Which of the crystals of space group Pmm2 that contain oxygen has the wanted formation energy?

Here the question was which of 8 crystals of space group Pmm2 that contain oxygen reaches a formation energy of -1.5119 eV/atom, to within 0.0600 eV/atom. The candidates were done one after another with PBE+D3(BJ) in Quantum ESPRESSO 7.5.

For each candidate, the mean atomic mass is already known, as listed below.

```
candidate,mean atomic mass (u)
Au2Hg6SO3,139.79
MgSn5O6,59.49
CdGeI2O2,78.47
Au2Hg6S3O,142.47
CdGeBr2O2,62.81
AuHg3SO,141.13
CdGeCl2O2,47.99
MgSn3O4,55.55
```

A helpful pattern from earlier work on crystals of space group Pmm2 that contain oxygen is that those with a higher mean atomic mass mostly have a higher formation energy. We can use that to decide which candidate to try. I started with CdGeBr2O2, which gives -1.0552 eV/atom. The result is above the target. I therefore moved to a crystal with a lower mean atomic mass, namely MgSn3O4 (55.55 u), which gives -1.5326 eV/atom. This is close enough to the target of -1.5119 eV/atom, so the search ends here, after two runs.